**Strain along [100] under uniaxial stress needed for a given mean nearest-neighbour distance in PbBr2 (Pnma)**

Runs with r2SCAN+rVV10 in VASP are used to find the strain along [100] under uniaxial stress at which PbBr2 (Pnma) reaches a mean nearest-neighbour distance of 3.032 Å. A deviation of up to 0.001 Å is accepted. The runs are limited to -2, -1, 0, +1 and +2 %.

We start at 0 %. The result is 3.027 Å. So far the result is too low. Since stretching a crystal usually moves its atoms apart, the next run uses +2 %. The result is 3.036 Å. A straight line through the two latest points suggests +1.1 %. Running at +1 %, as close as the settings allow, gives 3.032 Å. This falls within the tolerance of the target value, 3.032 Å. The search ends after three runs.